Setting pressure so that ZrTi2NbSi4 (Pmm2) has the wanted lattice parameter b

This search concerns ZrTi2NbSi4 (Pmm2): which pressure gives a lattice parameter b of 7.54 Å, within 0.01 Å? Each run is a PET-OMat-S calculation in UPET 0.3.1. The settings available for the runs are 0, 2.5, 5 and 10 GPa, and no others.

At 0 GPa, the first result is 7.61 Å. So far the result is too high. We know that pressure usually shortens the lattice parameters, so the next run uses 2.5 GPa. It gives 7.59 Å. Following a straight line through the two latest results, the target should lie near 8.7 GPa. The run at 10 GPa, the nearest setting, gives 7.54 Å. The run at 10 GPa gives 7.54 Å, which meets the target of 7.54 Å. The search ends here after three runs.